Calculations with PET-OMat-S in UPET 0.3.1 are used to find the strain along [001] under uniaxial stress at which BeGeP2 (I-42d) has a volume per atom of 17.606 Å³, within 0.030 Å³. The set of permitted settings is limited to -3, -1.5, 0, +1.5 and +3 %.

The first run, at +3 %, gives 18.003 Å³. The current value is too high. Since stretching a crystal usually gives it more volume, the next run uses 0 %, which gives 17.735 Å³. A straight line through the last two runs reaches the target at about −1.4 %. The nearest available setting is −1.5 %, which gives 17.615 Å³. This is within the tolerance of the target, and the search ends after three runs.